# Selecting from crystals of four elements by target maximum zone-centre phonon frequency without LO shift

Calculations with SevenNet-0+D3(BJ) in SevenNet are run on one candidate at a time to find which of 12 crystals of four elements has a maximum zone-centre phonon frequency without LO shift of 656.8 cm⁻¹, within 20.0 cm⁻¹.

For each candidate, the volume per atom from earlier calculations is as follows.

```
candidate    structure  volume per atom (Å³)
Al2GaB3N6           Cm                 8.214
KLiBi2O6            R3                13.851
ScTaPb2O6       P4/mmm                13.547
LaScPbO4          I4mm                14.827
GaBi5Te5Se4       P3m1                30.088
SbAsTeSe2          R3m                25.809
InSb3Te4Se2        R3m                29.228
GeSn3Se7S           Pm                24.447
In4Te2SeS         P3m1                31.598
KLaSn2O6        P4/mmm                13.575
LaYAl2O6           R32                10.564
Sr2SnPbO6         C2/m                14.338
```

Earlier results for crystals of four elements show that those with a larger volume per atom mostly have a lower maximum zone-centre phonon frequency without LO shift, which guides the choice.

The search starts with LaYAl2O6, which gives 751.5 cm⁻¹.

As the value is above the target, ScTaPb2O6 is chosen next for its larger volume per atom of 13.547 Å³. It yields 755.9 cm⁻¹.

The rule of thumb fails for ScTaPb2O6, whose result lies further from the target. The volume per atom is not the only factor. The search goes on. As the value is above the target, Sr2SnPbO6 is chosen next for its larger volume per atom of 14.338 Å³. It yields 657.9 cm⁻¹.

Close enough to 656.8 cm⁻¹, so this crystal is the one looked for.